# Tuning the mean nearest-neighbour distance of Si3Ge5 (P3m1) by pressure

Problem: find the pressure at which the mean nearest-neighbour distance of Si3Ge5 (P3m1) reaches 2.383 Å within 0.001 Å. The mean nearest-neighbour distance is calculated with Tersoff in LAMMPS. The set of permitted settings is restricted to 0, 0.5, 1, 1.5 and 2 GPa.

The first run, at 0 GPa, gives 2.401 Å. The setting 0.5 GPa is chosen next, since the value so far is too high and pressure usually brings the atoms closer together. The calculation at 0.5 GPa gives 2.397 Å. A straight line through the last two runs reaches the target at about 2.25 GPa. The nearest available setting is 2 GPa, which gives 2.383 Å. The deviation from 2.383 Å is within the tolerance. The search is complete after three runs.